The question is at which strain along [001] under uniaxial stress the band gap of Ge4TeSe2S (Pm) reaches 1.00 eV, within 0.01 eV. I answered it with HSE06 calculations in PySCF. Before these calculations, the structures were relaxed with rev-vdW-DF2, a different method. Runs are possible only at 0, +1.5, +3 and +4.5 %.

Run one, at 0 %: 1.10 eV. With the first run at the limit of the range giving a value that was too high, every remaining setting lies on one side of it. Next in line was +1.5 %, which gave 1.00 eV. This lies within the tolerance of the target, which ends the search.